Which of 9 crystals of three elements has a minimum direct gap of 0.964 eV, within 0.040 eV? The minimum direct gap is calculated with SCAN in VASP, one candidate at a time. Before these calculations, each structure was relaxed with rev-vdW-DF2.

Known mean atomic mass of the candidates:

```
candidate	structure	mean atomic mass (u)
W3MoS8	Imm2	75.33
GeSnO2	Cmc2_1	55.83
GeSnS2	Pmc2_1	63.86
MgSnO2	P4mm	43.75
W2Se3S	P3m1	106.11
ZnPtO2	P4/nmm	73.11
Ge2Bi2Te5	R3m	133.47
WMoTe4	Cm	131.70
Sn4Se3S	Pm	92.98
```

Among crystals of three elements, those with a higher mean atomic mass have mostly had a smaller minimum direct gap in earlier results, and the search uses this.

Ge2Bi2Te5 is calculated first and gives 0.335 eV.

The value falls short of the target, so the next candidate has a lower mean atomic mass. Sn4Se3S, at 92.98 u, gives 0.981 eV.

That is close enough to the target, and this crystal is the one looked for.